Among 12 sheets that contain nitrogen, we look for one with an ionisation energy of 5.94 eV, to within 0.08 eV. Each candidate is calculated in turn with rev-vdW-DF2, using VASP 6.6.1. Earlier calculations give the band gap of each candidate, as listed below.

| candidate | form | band gap (eV) |
|---|---|---|
| AgNO2 | single layer | 1.18 |
| ZrNCl | 2 layers | 1.83 |
| B2AsN | single layer | 1.16 |
| Ge2NCl | 2 layers | 0.91 |
| LiH2NO3 | 2 layers | 2.48 |
| Ge2IN | 2 layers | 0.83 |
| AsN | single layer | 1.88 |
| B3P2N | single layer | 0.92 |
| BN | single layer | 4.29 |
| Ge2BrN | single layer | 1.05 |
| InB2N3 | 3 layers | 2.08 |
| FeTe2C2N2 | single layer | 0.96 |

We are guided by earlier results for sheets that contain nitrogen, in which those with a larger band gap mostly show a higher ionisation energy. Our first choice is Ge2IN. The result is 5.24 eV. We are below the target, so we move to a larger band gap and take AsN (1.88 eV). The result is 5.29 eV. That is too low, so we turn to a crystal with a larger band gap: LiH2NO3, whose band gap is 2.48 eV. It gives 5.85 eV. The value falls short, so we go to BN, whose band gap of 4.29 eV is larger. We obtain 5.97 eV. With this crystal the target of 5.94 eV is met, and the search ends after four runs.